To see where the band gap of Cs2AgBiBr6 (Fm-3m) comes to 1.33 eV within 0.01 eV, I varied the isotropic strain and calculated each case with PBE in the unnamed plane-wave code. I can't choose the setting freely. The runs can be done at -3, -2.25, -1.5, -0.75 and 0 % and at no other values.

My first run, at -3 %, gave 1.17 eV. The value from my first run was too low, and that run had used the last setting available in that direction. That left one side only, so I tried -2.25 % and got 1.21 eV.

Following a straight line through the last two results, I expected the target near 0.00 %. So I tried 0 %, the nearest setting, and got 1.33 eV. Close enough to the target, so I stopped here.